**Search over biaxial strain in the (0001) plane for a chosen mean nearest-neighbour distance of ZnSiN2 (P3m1)**

This section looks for the biaxial strain in the (0001) plane that gives ZnSiN2 (P3m1) a mean nearest-neighbour distance of 1.790 Å, within 0.001 Å. All runs use PBEsol in VASP. Calculations are available only at -0.75, 0, +0.75 and +1.5 %.

A first calculation at 0 % yields 1.781 Å.

A result that is too low calls for a change of setting. The change is chosen because stretching a crystal usually moves its atoms apart. +1.5 % is taken next. It yields 1.791 Å.

This is within the tolerance. The search ends here.

By interpolation, the setting for exactly 1.790 Å is about +1.350 %.